### Finding the biaxial strain in the (0001) plane at which NiO (R-3m) reaches a target density

For NiO (R-3m), the biaxial strain in the (0001) plane giving a density of 6.816 g/cm³ within 0.010 g/cm³ is located with PBE calculations in Quantum ESPRESSO 7.5. Calculations are available only at -1.5, 0, +1.5 and +3 %.

A first run at 0 % gives 6.740 g/cm³.

As stretching a crystal usually lowers its density and the result so far is too low, the search moves to -1.5 %, giving 6.822 g/cm³.

This is within tolerance of the target, and the search ends.